## Matching a wanted maximum zone-centre phonon frequency without LO shift among crystals of space group P6_3mc

Using PET-OMat-S in UPET, I searched 12 crystals of space group P6_3mc for a maximum zone-centre phonon frequency without LO shift of 302.9 cm⁻¹, within 20.0 cm⁻¹, one calculation at a time. Earlier calculations already give the volume per atom of each candidate, and I have collected them in the table below.

```
candidate  volume per atom (Å³)
ZnPbS2                     27.0
ScGaAu                     18.7
Li6MnO4                     9.7
CuS                        17.6
AgGeN                      14.8
SiSnC2                     13.4
HgS                        27.0
CaCuBi                     24.4
Ge3Pb                      28.7
MoSi2C3                    11.2
CdPbSe2                    31.6
In5C3N                     17.2
```

To pick the next candidate, I leaned on a pattern seen in earlier results for crystals of space group P6_3mc: where the volume per atom is larger, the maximum zone-centre phonon frequency without LO shift is mostly lower.

1. The first candidate is HgS, and its maximum zone-centre phonon frequency without LO shift comes out as 268.0 cm⁻¹.
2. Since the value is too low, I chose CaCuBi, with a volume per atom of 24.4 Å³, which is smaller. The result is 206.7 cm⁻¹.
3. The rule of thumb failed for CaCuBi, whose result moved away from the target. So the volume per atom is only part of the picture, and I continued. Falling short of the target, I turned to a crystal with a smaller volume per atom, ScGaAu at 18.7 Å³. It gives 241.6 cm⁻¹.
4. The result is below the target, so I picked In5C3N, whose volume per atom is smaller at 17.2 Å³. It gives 539.1 cm⁻¹.
5. By a straight line through the last two points, the target should lie at a volume per atom near 18.4 Å³. I chose CuS (17.6 Å³) and got 314.9 cm⁻¹.

So this is the crystal the search was meant to find.